For Ga3InSe4 (Cm), the biaxial strain in the (100) plane that gives a mean nearest-neighbour distance of 2.492 Å, within 0.001 Å, is sought with PET-MAD-S 1.6+D3(BJ) calculations in UPET. The search is limited to runs at -1.6, -0.8, 0, +0.8 and +1.6 %.

The search starts at 0 % and gets 2.477 Å. The current value is too low. As stretching a crystal usually moves its atoms apart, the search steps to +0.8 % and obtains 2.485 Å.

A straight line through the last two runs reaches the target at about +1.50 %. The nearest available setting, +1.6 %, gives 2.492 Å. This is within tolerance of the target, 2.492 Å, and the search ends after three runs.